The strain along [111] under uniaxial stress at which the volume per atom of SrO (rock salt) attains 17.16 Å³, within 0.01 Å³, was located by means of PET-MAD-S 1.6 calculations in UPET 0.3.1. Runs are available at -2.4, -1.6, -0.8 and 0 % and at no other settings.

We began at -2.4 %, which yielded 17.02 Å³. The value obtained so far was too low. Since stretching a crystal usually gives it more volume, the next run used -1.6 %, which gave 17.09 Å³. From a linear estimate through the last two runs, the target should be reached at roughly -0.80 %. At -0.8 %, the closest accessible setting, the value was 17.16 Å³. With this value inside the tolerance, the search was concluded.